A formation energy of -0.2405 eV/atom, within 0.0600 eV/atom, is sought among 13 crystals of space group Aem2. The formation energy of each candidate is obtained separately from a PBEsol calculation in VASP.

Values of the mean nearest-neighbour distance from earlier calculations are available for all candidates and are shown below.

| candidate | mean nearest-neighbour distance (Å) |
|---|---|
| GaH3NF3 | 1.4647 |
| Ga2HgS4 | 2.3013 |
| Cu2HgGeTe4 | 2.5713 |
| CuAgHgGeSe4 | 2.4266 |
| GaInHgTe4 | 2.7005 |
| Mg2SiSnN4 | 1.8644 |
| Zn2GeSnAs4 | 2.4476 |
| CaZrTiPbO6 | 2.0221 |
| GaInHgS4 | 2.3591 |
| ZrZnCu2Se4 | 2.3962 |
| Mg4Te2SeS | 2.5565 |
| GaInHgSe4 | 2.4940 |
| Cd2GeSnP4 | 2.3935 |

Among crystals of space group Aem2, a larger mean nearest-neighbour distance has generally gone together with a higher formation energy in earlier results, which helps to decide which candidate to try. First to be calculated is Mg4Te2SeS, which comes out at -1.0502 eV/atom. That is too low, so a crystal with a larger mean nearest-neighbour distance is chosen next: GaInHgTe4, whose mean nearest-neighbour distance is 2.7005 Å. It gives -0.2453 eV/atom. The value is close enough to the target of -0.2405 eV/atom, so the search ends with this crystal.